## Finding the pressure that gives WMo3Te8 (Imm2) a chosen lattice parameter c

The question is at which pressure the lattice parameter c of WMo3Te8 (Imm2) reaches 5.974 Å, within 0.008 Å. Calculations with rev-vdW-DF2 in VASP answer it. Runs are available only at 0, 1.5, 3, 4.5 and 6 GPa.

The first setting is 1.5 GPa. It gives 6.080 Å. So far the value is too high. It is known that pressure usually shortens the lattice parameters. The search therefore moves to 3 GPa, which gives 6.041 Å. A linear estimate from the last two runs puts the target near 5.6 GPa. The closest available setting is 6 GPa, which gives 5.971 Å. That is within the tolerance, so no further run is needed.